Searching films with (010) faces for a given minimum direct gap

Among 12 films with (010) faces, which one has a minimum direct gap of 0.467 eV, within 0.080 eV? I find out with LDA calculations in GPAW 26.7.0, one crystal at a time. Here is the mean nearest-neighbour distance of each candidate, as known from previous calculations.

| candidate | crystal structure | film | mean nearest-neighbour distance (Å) |
|---|---|---|---|
| Bi3SbTe5Se(010) | Cm | 4.3 Å | 2.7556 |
| In3As2P(010) | Imm2 | 19.0 Å | 2.5459 |
| GeSe2(010) | Fdd2 | 21.3 Å | 2.3620 |
| SiGeN2O(010) | Cc | 8.4 Å | 1.6821 |
| Hf3TiO8(010) | Immm | 10.0 Å | 1.9436 |
| ZrHfO4(010) | Pmmn | 3.5 Å | 1.9608 |
| Ga3AlAs4(010) | Cm | 6.0 Å | 2.4202 |
| AlGa2In2As5(010) | Cm | 6.1 Å | 2.4673 |
| Pt3Se4S2(010) | Cm | 3.7 Å | 2.2838 |
| Ga2S3(010) | Cc | 6.3 Å | 2.2627 |
| SiSe2O6(010) | P2_1/c | 6.5 Å | 1.7583 |
| Al2GaP3(010) | Imm2 | 5.8 Å | 2.3310 |

I choose the candidates using a trend from earlier results: among films with (010) faces, the minimum direct gap is mostly smaller where the mean nearest-neighbour distance is larger. My first calculation is for Al2GaP3(010), which gives 0.646 eV. The result is above the target. I therefore choose GeSe2(010), with a larger mean nearest-neighbour distance of 2.3620 Å, and get 1.358 eV. The result for GeSe2(010) moved away from the target, against the rule of thumb, so mean nearest-neighbour distance is not all that counts. I continue the search. I need a lower value, so I go to a crystal with a larger mean nearest-neighbour distance. For In3As2P(010), with 2.5459 Å, I get 0.496 eV. With this result I have found the crystal I was looking for.